### Worked example: which biaxial strain in the (010) plane yields the wanted volume per atom for CuAuSn2 (Imm2)

The task is to find the biaxial strain in the (010) plane that brings the volume per atom of CuAuSn2 (Imm2) to 22.01 Å³, within 0.03 Å³. Each run is a calculation with SevenNet-0 in SevenNet 0.13.0. The calculations are limited to the settings -1, 0, +1 and +2 %.

We begin at 0 %. The result is 21.57 Å³. The value so far is too low. We know that stretching a crystal usually gives it more volume. This tells us which side to search. The next setting is +1 %, and it gives 21.77 Å³. A linear estimate from the last two runs gives about +2.2 %. The nearest setting we can use is +2 %. There the value is 21.99 Å³. This lies within the tolerance, so we are done.